The question is which of 16 crystals that contain tantalum has a formation energy of −2.558 eV/atom to within 0.100 eV/atom. The formation energy is obtained candidate by candidate from SevenNet-l3i5 calculations in SevenNet.

The mean atomic mass is already known for every candidate and is listed below:

| candidate | mean atomic mass (u) |
|---|---|
| HfTaNi2 (P4/mmm) | 119.2 |
| Ta7CrN8 (P-3m1) | 89.4 |
| Ta2VN3 (R32) | 75.8 |
| TiTa2CrW2 (C2/m) | 138.2 |
| TaO2 (P4_2/mnm) | 71.0 |
| LaScTaNbO8 (Cm) | 48.8 |
| HfTaSi (Fmmm) | 129.2 |
| TaMnFe4 (P-6m2) | 76.5 |
| Li2TaNbGe2O10 (P2_1/m) | 37.1 |
| HfTa2 (cubic Laves) | 180.1 |
| Ti3TaSi4 (Pmmm) | 54.6 |
| TaAlWMo (F-43m) | 121.9 |
| LaScTa2O8 (Cm) | 56.1 |
| TaNb3Ge4Sn2Sb2 (I4mm) | 102.6 |
| ScTaO4 (P-1) | 48.3 |
| TaWMo2As4 (P-6m2) | 107.0 |

Since earlier results for crystals that contain tantalum show that a higher mean atomic mass mostly comes with a higher formation energy, we choose the next candidate with this in mind. We start with HfTaNi2 and obtain a formation energy of −0.310 eV/atom. The value is too high. A lower mean atomic mass should help, so we take LaScTaNbO8, whose mean atomic mass is 48.8 u, and obtain −3.052 eV/atom. A straight line through the last two results puts the target at a mean atomic mass of about 61.5 u. Of the candidates left, LaScTa2O8 comes nearest with 56.1 u, and it gives −3.146 eV/atom. The result for LaScTa2O8 moved away from the target, against the rule of thumb, so the mean atomic mass is not all that counts. The search continues nonetheless. Since the result is below the target, we turn to a crystal with a higher mean atomic mass, namely Ta2VN3 (75.8 u). It gives −1.073 eV/atom. The result is too high, so we pick TaO2, which has a lower mean atomic mass of 71.0 u. Its calculation gives −2.568 eV/atom. This is the crystal we were looking for, so the search ends here after five runs.